Determination of the biaxial strain in the (111) plane at which CaS (rock salt) attains a specified volume per atom

This record addresses the following question: at which biaxial strain in the (111) plane does the volume per atom of CaS (rock salt) reach 21.51 Å³, within 0.04 Å³? The answer is determined by calculations with LDA in VASP. The search is restricted to the computed settings, namely -1.6, -0.8, 0, +0.8 and +1.6 %.

At -0.8 %, the initial calculation yields 21.33 Å³. As stretching a crystal usually gives it more volume, and the value obtained so far was too low, the search continued with +0.8 %. The result was 21.76 Å³. From the last two points, a linear estimate puts the target at roughly -0.13 %. The nearest setting is 0 %, where the result is 21.54 Å³. This is within the tolerance, and the search ends here.